Finding the thickness of a film with (100) faces that gives MoSiGe (Pmn2_1) a chosen density of states near the Fermi level

For MoSiGe (Pmn2_1), we search for the thickness of a film with (100) faces that brings the density of states near the Fermi level to 0.61 states/eV per atom, allowing a deviation of 0.02 states/eV per atom. All runs use LDA in GPAW 26.7.0. Only the following settings are available for runs: 5, 6.7, 8.4 and 10.1 Å.

Starting at 10.1 Å, we find 0.25 states/eV per atom. An initial calculation at the limit of the range gave a value below the target. Only settings in one direction are therefore left, and 8.4 Å follows with 0.35 states/eV per atom. We moved in the right direction, but not far enough. The next run, at 6.7 Å, gives 0.36 states/eV per atom. Not far enough yet. The next setting along the same direction is 5 Å, and it gives 0.61 states/eV per atom. Since this is within the tolerance, the search is finished after four runs.